The search covers 9 crystals of space group R3m. Its aim is a minimum direct gap of 2.257 eV, within 0.080 eV. Each step is one calculation with HSE06 in VASP. The crystal structures had been relaxed beforehand with LDA.

For each candidate, the mean atomic mass is known in advance:

```
candidate  mean atomic mass (u)
SiGe3                        61
Al2BiAs                      84
AlGa4As5                     68
AlGaSbAs                     73
K2TaNbO6                     45
MgCdSeS                      62
Al3GaAsP3                    40
Ga2CS                        46
InGaZnO4                     45
```

The choice of candidate follows a rule for crystals of space group R3m. In earlier results, a higher mean atomic mass mostly came with a smaller minimum direct gap.

1. The first candidate is AlGaSbAs. Its minimum direct gap comes out as 1.239 eV.
2. The result falls short. Next comes SiGe3, with a lower mean atomic mass of 61 u. The calculation gives 1.169 eV.
3. The step to SiGe3 went the wrong way. The rule of thumb does not always hold. The mean atomic mass is one factor among others. A result that is too low calls for a lower mean atomic mass. The candidate K2TaNbO6 has 45 u. It yields 3.591 eV.
4. The target is lower. Hence Ga2CS is tried, whose mean atomic mass is higher at 46 u. Its value is 2.275 eV.

With this result the search is complete after four runs. This crystal is the answer.